The aim is to find the biaxial strain in the (001) plane at which MnN (I-4m2) has a strain normal to the plane of −2.1 %, to within 0.2 %. I use PBE in VASP 6.6.1. The settings I can compute are limited to -1.5, -0.75, +0.75 and +1.5 %.

I start at −0.75 % and obtain 1.0 %. So far the result is too high. Because a crystal that is stretched in a plane usually gets thinner across it, the next run used +0.75 %. It gives −1.0 %.

A straight line through the last two runs reaches the target at about +1.58 %. The nearest available setting is +1.5 %, which gives −2.0 %. This meets the target within the tolerance, which ends the search after three runs.

For reference, I give the full list of runs in the order in which they were carried out.

\begin{tabular}{lr}
\hline
strain (\%) & normal strain (\%) \\
\hline
-0.75 & 1.0 \\
0.75 & -1.0 \\
1.5 & -2.0 \\
\hline
\end{tabular}